We wish to know the biaxial strain in the (001) plane at which the density of MgGa2GeN4 (Pmm2) comes to 5.174 g/cm³, give or take 0.009 g/cm³. Calculations with PBEsol, carried out in Quantum ESPRESSO 7.5, will settle the question. Only the settings -2, -1, 0, +1 and +2 % can be computed. Intermediate values are not available.

We begin at 0 % and obtain 5.211 g/cm³.
As the current value is too high and stretching a crystal usually lowers its density, the search moves to +1 %. This gives 5.170 g/cm³.
That result is close enough to the target of 5.174 g/cm³, and the search ends after two runs.